Among 14 films with (110) faces, which one has an electron affinity of 3.1 eV, within 0.2 eV? Calculations with r2SCAN in VASP 6.6.1 check one candidate at a time. Earlier calculations give the band gap of each candidate. The table lists them.

```
candidate       crystal structure             film  band gap (eV)
TaRhO4(110)                I4_1md            4.7 Å            1.3
Cs2TlMoF6(110)              Fm-3m           13.5 Å            1.7
Ba2S3(110)                 I4_1md            8.3 Å            2.5
CuBr(110)             zinc blende            4.0 Å            1.8
TiRuTe(110)          half-Heusler            8.6 Å            0.4
Li2SiO3(110)               Cmc2_1            9.2 Å            5.0
SrSe(110)               rock salt           13.2 Å            2.3
Ga2GeS(110)                 I-42d           11.9 Å            1.2
NaHS(110)                  P2_1/m            8.7 Å            3.9
PbO2(110)                  rutile           14.1 Å            0.2
Sc4InN5(110)               I4/mmm            6.8 Å            1.4
AlN(110)                rock salt           21.5 Å            1.7
LiF(110)                rock salt           12.9 Å            7.0
C(110)                    diamond  6.3 Å, H-capped            2.7
```

Earlier results for films with (110) faces show that a larger band gap mostly goes with a smaller electron affinity. We use this to choose.

TiRuTe(110) is calculated first. Its electron affinity is 3.7 eV. The value is too high. A larger band gap should help, so we try Ga2GeS(110) (1.2 eV). It gives 4.0 eV. The rule of thumb did not hold for Ga2GeS(110). Its result moved away from the target. The band gap is not all that counts. The search goes on. With the result too high, the next choice is CuBr(110), which has a larger band gap (1.8 eV). The calculation gives 3.0 eV. This crystal fits. The search stops here.